The question is simple: for which thickness of a film with (010) faces does the density of states near the Fermi level of VW2Si4Ge2 (Fmmm) come to 1.2 states/eV per atom, within a margin of 0.1 states/eV per atom? Calculations with PBE in GPAW supply the answer. The choice is limited, as the calculations can be carried out only at 4, 8, 12 and 15.9 Å.

We begin at 15.9 Å, which yields 0.5 states/eV per atom. The search began at an extreme setting, and the result came out too low. That leaves settings on one side only. Trying 12 Å next gives 0.6 states/eV per atom. The direction was right but the step too short, so the next run goes further, to 8 Å, and yields 0.7 states/eV per atom. That moved in the right direction but fell short, so we go further, to 4 Å, and get 1.2 states/eV per atom. That is within the tolerance, so the search stops here.